Target mean nearest-neighbour distance of TiMo3N2 (Imm2): determination of the biaxial strain in the (001) plane

The biaxial strain in the (001) plane is sought at which TiMo3N2 (Imm2) has a mean nearest-neighbour distance of 2.0761 Å within 0.0010 Å. Each run is a PET-MAD-S 1.6 calculation in UPET 0.3.1. Calculations are available only at -1, 0, +1 and +2 %.

The first run, at 0 %, gives 2.0866 Å.

The value is too high. With only one run, the direction is unknown, so +1 % is tried next and gives 2.0763 Å. The target 2.0761 Å is met within the tolerance, which ends the search after two runs.